A search among films that contain hafnium for a given density of states near the Fermi level: progress report

The question is which of 15 films that contain hafnium has a density of states near the Fermi level of 0.599 states/eV per atom, within 0.040 states/eV per atom. We calculate the density of states near the Fermi level with PBEsol in Quantum ESPRESSO, one candidate at a time. Below are the values of mean nearest-neighbour distance for all candidates, as obtained in earlier calculations.

```
candidate,crystal structure,film,mean nearest-neighbour distance (Å)
SrHfB2C2(11-20),P-3m1,8.9 Å,1.9635
HfTa3(010),Cmmm,7.1 Å,2.8170
HfTi5N6(100),C2/m,13.6 Å,2.0528
HfTiSi2Ge2(110),F222,6.5 Å,2.4843
Hf2Mo2CN(100),Cmmm,13.9 Å,2.1131
HfNbO4(100),P-42_1m,7.2 Å,1.9426
Hf2Au(001),I4/mmm,11.6 Å,2.9161
HfN(001),rock salt,6.8 Å,2.1873
HfNbCN(11-20),P-6m2,7.4 Å,2.0924
ZrHfCN(010),P2_1/m,8.1 Å,2.1826
Zr2HfAl3Ni3(010),Amm2,17.7 Å,2.5328
HfTi4N5(001),Immm,15.1 Å,2.0649
HfTa2V2C5(010),Immm,6.6 Å,2.0968
HfTiN2(100),C2/m,9.3 Å,2.0784
HfNi(010),–,"15 Å, Hf at the surface",2.6025
```

Within films that contain hafnium, earlier results link a larger mean nearest-neighbour distance to a higher density of states near the Fermi level in most cases. This relation shapes the choice of candidates.

Our first calculation was for HfTi4N5(001). Its density of states near the Fermi level is 0.449 states/eV per atom. The result is below the target, which points to a crystal with a larger mean nearest-neighbour distance. Next is ZrHfCN(010) (2.1826 Å), giving 0.260 states/eV per atom. Against the rule of thumb, ZrHfCN(010) takes us further from the target. Clearly the mean nearest-neighbour distance is not the only factor. Since the value is too low, we picked HfTiSi2Ge2(110), which has a larger mean nearest-neighbour distance of 2.4843 Å. The result is 0.450 states/eV per atom. A straight line through the last two results puts the target at a mean nearest-neighbour distance of about 2.7209 Å. Of the remaining candidates, HfTa3(010) (2.8170 Å) comes nearest, and it gives 1.564 states/eV per atom. Drawing a straight line through the last two results, we expect the target at a mean nearest-neighbour distance of roughly 2.5288 Å. Zr2HfAl3Ni3(010), with 2.5328 Å, is the nearest remaining candidate and gives 0.582 states/eV per atom. This is within the tolerance, so this crystal is the one sought.